### Search over thickness of a film with (110) faces for a given electron affinity in InAs (zinc blende)

This section looks for the thickness of a film with (110) faces at which the electron affinity of InAs (zinc blende) is 4.2 eV, within 0.1 eV. All runs use PBE+D3(BJ) in SIESTA. PBE was used beforehand to relax the crystal structures. Calculations can be carried out only at the following settings: 4.4, 8.8, 13.1 and 17.5 Å.

At 17.5 Å, the first run gives 4.4 eV. With the first run at the end of the available range and its result too high, all remaining candidates lie on one side. 8.8 Å is tried next and gives 4.0 eV.

At 13.1 Å, chosen between 8.8 Å and 17.5 Å because the target lies between their results, the run gives 4.2 eV. This meets the target of 4.2 eV within the tolerance, and no further runs are needed after three runs.

Listed in the following table are all runs, in the order they were made.

| thickness (Å) | electron affinity (eV) |
|---|---|
| 17.5 | 4.4 |
| 8.8 | 4.0 |
| 13.1 | 4.2 |